We searched for the thickness of a film with (100) faces that brought the surface energy of ZnGeN2 (Pna2_1) to 1.40 J/m², within 0.01 J/m², using PBE calculations performed with GPAW. The grid of settings comprised 5.5, 8.3, 11 and 13.8 Å only.

A first calculation was made at 8.3 Å and gave 1.54 J/m². The result exceeded the target. With only one point available, the direction of change was unknown, and a further run at 5.5 Å gave 1.40 J/m². This agreed with the target of 1.40 J/m² within the tolerance, and no more runs were needed after two runs.